Which of the films with (110) faces has the ionisation energy we want?

Here we have 9 films with (110) faces, and we look for one with an ionisation energy of 4.574 eV, within 0.100 eV. The ionisation energy is calculated for one candidate at a time with TPSS in VASP. Before these calculations, the crystal structures had been relaxed with a different method, PBE. Earlier calculations give us the band gap of every candidate, listed here:

```
candidate       crystal structure                    film  band gap (eV)
Pb2TeS(110)                P4/mmm                  12.6 Å          0.742
SiO2(110)                  C222_1                  13.2 Å          1.792
AlP(110)              zinc blende                  15.6 Å          1.334
Hf2Sn3O10(110)                  –  7 Å, Hf at the surface          1.878
Li3Sb(110)                  Fm-3m                  13.9 Å          1.151
V2Cd2O7(110)                 C2/m                  11.1 Å          2.709
In2Ge2O7(110)                C2/m                  16.0 Å          1.634
HgSe(110)             zinc blende                   4.4 Å          1.222
Cs2PtBr6(110)                   –  8 Å, Br at the surface          1.817
```

We can use a trend seen in earlier results for films with (110) faces. Those with a larger band gap mostly have a higher ionisation energy, which tells us where to look.

For HgSe(110), the first one we try, the ionisation energy is 5.429 eV. Too high. So we look for a smaller band gap and choose Pb2TeS(110), at 0.742 eV. Its result is 4.560 eV. This crystal matches the target of 4.574 eV, so we are done after two runs.